## Which of the films with (100) faces that contain oxygen meets a set electron affinity

The aim was to find which of 10 films with (100) faces that contain oxygen had an electron affinity of 2.60 eV, within 0.08 eV. The electron affinity was calculated for one candidate at a time with revPBE in SIESTA 5.4.2. The calculations used structures relaxed beforehand with PBE.

The band gap of each candidate was known from earlier calculations and is listed below.

| candidate | crystal structure | film | band gap (eV) |
|---|---|---|---|
| ZrO2(100) | Pca2_1 | 8.0 Å | 3.72 |
| ZnSiO3(100) | C2/m | 14.9 Å | 1.55 |
| HfO2(100) | P4_2/nmc | 9.0 Å | 3.27 |
| SiGeO4(100) | Cmmm | 9.2 Å | 2.24 |
| SrZrTiPbO6(100) | I-4 | 11.4 Å | 2.57 |
| SiGeN2O(100) | P2_1 | 19.3 Å | 3.01 |
| AlGaO3(100) | C2/m | 10.4 Å | 2.55 |
| TaVO5(100) | Pmn2_1 | 7.5 Å | 1.96 |
| NbAlO4(100) | C2/m | 17.5 Å | 3.14 |
| ZrHfO4(100) | I-4m2 | 6.0 Å | 3.60 |

For films with (100) faces that contain oxygen, earlier results indicated that the electron affinity was mostly smaller when the band gap was larger. Candidates were picked on that basis.

1. For SrZrTiPbO6(100), the first candidate, the result was 2.98 eV.
2. Above target, so the search moved to a larger band gap: NbAlO4(100) (3.14 eV) gave 4.28 eV.
3. For NbAlO4(100), the value went the wrong way despite the rule of thumb. The band gap alone did not decide the outcome, and the search went on. Since the value exceeded the target, ZrHfO4(100) was chosen for its larger band gap of 3.60 eV. Its result was 2.62 eV.

With this result inside the tolerance, the crystal was identified and no further candidates were examined. The search used three runs.